Finding the biaxial strain in the (001) plane that gives SiGe (zinc blende) the wanted minimum direct gap

Question: which biaxial strain in the (001) plane brings the minimum direct gap of SiGe (zinc blende) to 1.195 eV, within 0.020 eV? We use WC calculations in Elk to find out. Before these calculations, the structures were relaxed with a different method, PBE. Pick the setting from this list: -0.75, 0, +0.75 and +1.5 %. Other values cannot be run.

First we calculate at +0.75 %. This gives 1.036 eV.

Too low. With only one run, the direction is unknown. So we try +1.5 % next and get 0.880 eV.

A linear estimate from the last two runs gives about −0.01 %. The nearest setting available is 0 %. There we get 1.193 eV.

The result is within the tolerance. The search is done.